The question is which of these 12 crystals of space group P-31m has a formation energy of -0.859 eV/atom, within 0.070 eV/atom. The formation energy is calculated with PBEsol in Quantum ESPRESSO 7.5, one candidate at a time.

Earlier calculations give the volume per atom for every candidate, listed below.

\begin{tabular}{lr}
\hline
candidate & volume per atom (Å³) \\
\hline
AuPdSn2 & 20.90 \\
Zr10Ge7 & 18.99 \\
Li2MnF6 & 9.75 \\
CrAs2O6 & 9.97 \\
Ta2N & 13.09 \\
CdP2O6 & 9.77 \\
V2N & 10.16 \\
MnAs2O6 & 10.56 \\
HgAs2O6 & 11.70 \\
Li2ZrF6 & 11.03 \\
GeSb2O6 & 13.16 \\
Nb2N & 13.17 \\
\hline
\end{tabular}

Among crystals of space group P-31m, a larger volume per atom has mostly gone with a higher formation energy in earlier results, so the next candidate is chosen accordingly.

I started with GeSb2O6 and got a formation energy of -1.305 eV/atom. Too low. The next candidate is Nb2N, whose volume per atom is larger at 13.17 Å³, and it gives -1.101 eV/atom. That is too low, so the next pick has a larger volume per atom: Zr10Ge7, with 18.99 Å³. It gives -0.898 eV/atom. The value is acceptably close to -0.859 eV/atom, which makes this crystal the answer.